Which of 10 crystals that contain sodium has a minimum direct gap of 1.8 eV, give or take 0.1 eV? To answer this, we calculate the minimum direct gap of one candidate after another, using PBE+D4 in VASP 6.6.1.

From earlier calculations we know the mean nearest-neighbour distance of each candidate, and these values are collected in the table that follows.

| candidate | structure | mean nearest-neighbour distance (Å) |
|---|---|---|
| Na6Se2ClO8F | Fm-3m | 1.98 |
| NaInO2 | R-3m | 2.28 |
| Na2S | antifluorite | 2.82 |
| NaAlTe2 | I4/mcm | 2.84 |
| Na6S2ClO8F | Fm-3m | 1.86 |
| Na2S | P6_3/mmc | 2.83 |
| NaHF2 | R-3m | 1.44 |
| Na6Te2ClO8F | Fm-3m | 2.09 |
| Na2S | Pnma | 2.77 |
| NaH | rock salt | 2.40 |

Among crystals that contain sodium, earlier results show that the minimum direct gap is mostly smaller when the mean nearest-neighbour distance is larger, which gives us a sensible order in which to test the candidates. The first candidate is Na2S (Pnma), and the calculation gives 2.2 eV. Since we are above the target, the next candidate should have a larger mean nearest-neighbour distance. We choose Na2S (P6_3/mmc), whose mean nearest-neighbour distance is 2.83 Å, and get 1.8 eV. The calculation for Na2S (P6_3/mmc) gives 1.8 eV, within the tolerance, so we stop here after two runs.